The aim is to find, among 10 films with (001) faces, one with an electron affinity of 5.06 eV (tolerance 0.10 eV). Each candidate is calculated in turn with LDA in GPAW. All calculations use structures relaxed previously with r2SCAN.

The band gap of each candidate is known from earlier calculations:

<table>
<tr><th>candidate</th><th>crystal structure</th><th>film</th><th>band gap (eV)</th></tr>
<tr><td>AgCl(001)</td><td>rock salt</td><td>22.2 Å</td><td>0.68</td></tr>
<tr><td>BaWO4(001)</td><td>I4_1/a</td><td>12.5 Å</td><td>4.31</td></tr>
<tr><td>SnO2(001)</td><td>Fd-3m</td><td>6.7 Å</td><td>1.16</td></tr>
<tr><td>ZrGeO4(001)</td><td>I4_1/a</td><td>10.5 Å</td><td>3.64</td></tr>
<tr><td>SiGeO4(001)</td><td>P-42_1m</td><td>16.7 Å</td><td>1.01</td></tr>
<tr><td>TiO2(001)</td><td>Pbcn</td><td>4.9 Å</td><td>2.39</td></tr>
<tr><td>MgS(001)</td><td>rock salt</td><td>7.8 Å</td><td>2.53</td></tr>
<tr><td>KSbS2(001)</td><td>C2/c</td><td>14.6 Å</td><td>1.25</td></tr>
<tr><td>GaAs(001)</td><td>Pa-3</td><td>7.1 Å</td><td>1.32</td></tr>
<tr><td>Li2SO4(001)</td><td>P2_1/c</td><td>7.9 Å</td><td>5.78</td></tr>
</table>

Among films with (001) faces, a larger band gap has mostly gone with a smaller electron affinity in earlier results, so the search uses that. I started with ZrGeO4(001). Result: 4.17 eV. The result is too low. MgS(001), whose band gap is 2.53 eV and so smaller, gives 3.40 eV. For MgS(001) the value moved away from the target. The tendency with band gap does not hold here. Since the value is too low, a smaller band gap is needed. AgCl(001), with 0.68 eV, gives 5.05 eV. This crystal meets the target within the tolerance. Total: three runs.